**Search over biaxial strain in the (0001) plane for a chosen mean nearest-neighbour distance of In6SbAs3P2 (P3m1)**

Target for In6SbAs3P2 (P3m1): a mean nearest-neighbour distance of 2.7941 Å, within 0.0010 Å. I vary the biaxial strain in the (0001) plane and calculate each setting with PBEsol in VASP. My calculations are restricted to 0, +1, +2 and +3 %, so the answer has to come from those runs.

First run at 0 %: 2.7786 Å.

Stretching a crystal usually moves its atoms apart. With the current value too low, that points me to +2 %, and the run there gives 2.7945 Å.

That is within the tolerance, so I stop here after two runs.

Interpolated between the runs, the value would be exactly 2.7941 Å at roughly +1.95 %.